# Finding the thickness of a film with (001) faces that gives Co (fcc) a chosen net spin moment per atom

For Co (fcc), the net spin moment per atom depends on the thickness of a film with (001) faces. We look for the setting that gives 1.70 μB, within 0.01 μB, using PBEsol in VASP 6.6.1. The available settings are limited to 3.5, 8.7, 13.9 and 19.1 Å. Other settings cannot be computed.

Our first run is at 3.5 Å. It yields 1.79 μB.

The first setting tried was the outermost one available. The value it produced was too high. Only one direction is left open. The next run uses 8.7 Å and returns 1.70 μB. That value is near enough to the target, so we stop after two runs.